The target was a formation energy of 0.3526 eV/atom, within 0.0200 eV/atom. The candidates were 9 crystals with the cubic Laves structure. I calculated one at a time, with r2SCAN in the unnamed code. Here is the volume per atom of each candidate from earlier calculations.

```
candidate	volume per atom (Å³)
ErAl2	19.65
RbBi2	37.36
HfZn2	16.09
TiZn2	14.76
BeCu2	11.80
InCu2	14.64
CaPd2	18.79
KBi2	36.19
CsBi2	39.04
```

Earlier results help here. For crystals with the cubic Laves structure, those with a larger volume per atom mostly show a lower formation energy. So the volume per atom guides the search. First up was HfZn2. The result was -0.2491 eV/atom. The value was too low, so the next candidate needed a smaller volume per atom. BeCu2 has 11.80 Å³. Its result was 0.3580 eV/atom. This one fits, so I stopped here.